# Screening crystals with the wurtzite structure for a given band gap

We searched 14 crystals with the wurtzite structure for one with a band gap of 2.3 eV, to within 0.1 eV. Candidates were calculated one after the other with PBE+D4 in VASP. Earlier calculations give the mean nearest-neighbour distance of every candidate. These values are collected in the table below.

```json
[
  {"candidate": "CdTe", "mean nearest-neighbour distance (Å)": 2.822},
  {"candidate": "ZnSe", "mean nearest-neighbour distance (Å)": 2.452},
  {"candidate": "GaAs", "mean nearest-neighbour distance (Å)": 2.450},
  {"candidate": "ZnO", "mean nearest-neighbour distance (Å)": 1.987},
  {"candidate": "InAs", "mean nearest-neighbour distance (Å)": 2.644},
  {"candidate": "InSb", "mean nearest-neighbour distance (Å)": 2.830},
  {"candidate": "AlSb", "mean nearest-neighbour distance (Å)": 2.662},
  {"candidate": "CdSe", "mean nearest-neighbour distance (Å)": 2.650},
  {"candidate": "InN", "mean nearest-neighbour distance (Å)": 2.165},
  {"candidate": "BiSb", "mean nearest-neighbour distance (Å)": 2.969},
  {"candidate": "AlAs", "mean nearest-neighbour distance (Å)": 2.452},
  {"candidate": "AlN", "mean nearest-neighbour distance (Å)": 1.887},
  {"candidate": "SiC", "mean nearest-neighbour distance (Å)": 1.881},
  {"candidate": "CdS", "mean nearest-neighbour distance (Å)": 2.537}
]
```

The choice is guided by earlier results for crystals with the wurtzite structure: those with a larger mean nearest-neighbour distance mostly have a smaller band gap. We started with ZnO, which gives 0.8 eV. This is below the target, so we turned to SiC, whose mean nearest-neighbour distance of 1.881 Å is smaller. Its result is 2.3 eV. That matches the target of 2.3 eV, so this is the crystal sought, found after two runs.